**Identifying a crystal with a prescribed Debye temperature among crystals of space group Pm**

The aim is to identify which of 10 crystals of space group Pm has a Debye temperature of 342.92 K, to within 10.00 K. The Debye temperature is calculated with PET-MAD-S 1.6 in UPET, one candidate at a time. The mean atomic mass of each candidate is already known and is listed in the following table.

\begin{tabular}{lr}
\hline
candidate & mean atomic mass (u) \\
\hline
SiGe18Pb & 77 \\
Ga4In2As5P & 76 \\
Si4Ge2SnC & 49 \\
Sc6Al3InN10 & 30 \\
Pt2WMo & 167 \\
ZnCd3SeS3 & 72 \\
AlGaIn2SbAs3 & 84 \\
Si4GeSnN8 & 30 \\
Al4Sb2AsP & 57 \\
Si8Ge6Sn3Pb3 & 82 \\
\hline
\end{tabular}

The choice of candidates draws on earlier results for crystals of space group Pm, which indicate that a higher mean atomic mass mostly goes together with a lower Debye temperature.

1. Starting with AlGaIn2SbAs3, the calculated Debye temperature is 263.33 K.
2. The result is below the target, which points to a crystal with a lower mean atomic mass. For Ga4In2As5P, with a mean atomic mass of 76 u, the value obtained is 298.87 K.
3. This value is too low, so a crystal with a lower mean atomic mass is considered next: ZnCd3SeS3, whose mean atomic mass is 72 u. It gives 221.59 K.
4. The result for ZnCd3SeS3 moved away from the target, contrary to the rule of thumb, which shows that the mean atomic mass is not the only factor. To raise the result, a candidate with a lower mean atomic mass is selected, namely Si4Ge2SnC (49 u). It yields 431.75 K.
5. A straight line through the last two results places the target at a mean atomic mass of about 59 u. Of the remaining candidates, Al4Sb2AsP comes nearest, with 57 u, and it gives 343.94 K.

The result matches the target of 342.92 K within the tolerance, so this crystal is identified as the one sought.